Crystals that contain chlorine screened for band gap

The task is to find, among 13 crystals that contain chlorine, one with a band gap of 2.539 eV, within 0.200 eV. Candidates are calculated one by one with HSE06 in VASP 6.6.1. Before these calculations, the structures had been relaxed with PBE. Each candidate's mean atomic mass is already available. The table shows it:

```
candidate     structure  mean atomic mass (u)
Cs2Tl2Cl3F3         R3m                    84
Na5Br4Cl         I4/mmm                    47
Rb2TeCl6          Fm-3m                    57
Sr2Ge2As3Cl3         Cm                    65
LaCl3            P6_3/m                    61
RbMgCl3        P6_3/mmc                    43
La2Te2BrCl       Pmc2_1                   108
Pb2ClOF            Cmme                    97
Cs2TeCl6          Fm-3m                    67
CdSbS2Cl           Pnma                    67
K2SnCl6          P4/mnc                    46
Cd2AsCl            P3m1                    84
Cs2Pb2Br3Cl3      P-4m2                   103
```

We rely on a trend seen in crystals that contain chlorine. There, the band gap is mostly smaller when the mean atomic mass is higher. The trend applies only to crystals that contain chlorine. The search begins with K2SnCl6. The result is 3.995 eV. The result is above the target, so we pick a crystal with a higher mean atomic mass. This is LaCl3, with 61 u. It yields 5.780 eV. With LaCl3, the value went the wrong way. The mean atomic mass alone does not decide the outcome. We go on. Since the result is too high, the next choice is Pb2ClOF, with a higher mean atomic mass of 97 u. The calculation gives 3.627 eV. Above target. We move to a higher mean atomic mass and calculate La2Te2BrCl, at 108 u. This gives 1.447 eV. A straight line through the last two results puts the target at a mean atomic mass of about 102 u. Of the remaining candidates, Cs2Pb2Br3Cl3 comes nearest, at 103 u. It gives 2.735 eV. Its result meets the target of 2.539 eV. This crystal is the answer.